This entry tracks the search for the biaxial strain in the (001) plane that brings the density of TaW6Mo (P2/m) to 18.22 g/cm³, within 0.04 g/cm³, using EAM calculations in LAMMPS 22 Jul 2025. Runs exist for -2, -1, 0, +1 and +2 % and for no other settings.

The first run, at −1 %, gives 18.02 g/cm³.

The value so far is too low. Since stretching a crystal usually lowers its density, the next setting to try is −2 %, which gives 18.23 g/cm³.

This lands within the tolerance around the target of 18.22 g/cm³, so no further runs are needed.

By interpolation between runs, the setting for exactly 18.22 g/cm³ is about −1.95 %.